This section seeks the biaxial strain in the (001) plane that brings the volume per atom of TiSiO4 (I-4) to 20.858 Å³ within 0.020 Å³, using a series of PBEsol calculations in GPAW. The set of settings at which calculations were possible is limited to -1, 0, +1 and +2 %.

At +2 %, the initial run yields 20.946 Å³. The search has so far produced a value that is too high. As stretching a crystal usually gives it more volume, the next run is made at 0 %, which returns 20.769 Å³.

A straight line through the preceding two runs meets the target at approximately +1.0 %. Since +1 % is the nearest setting available, the calculation is made there, giving 20.865 Å³. The target is thus reached within the tolerance, and the search ends here.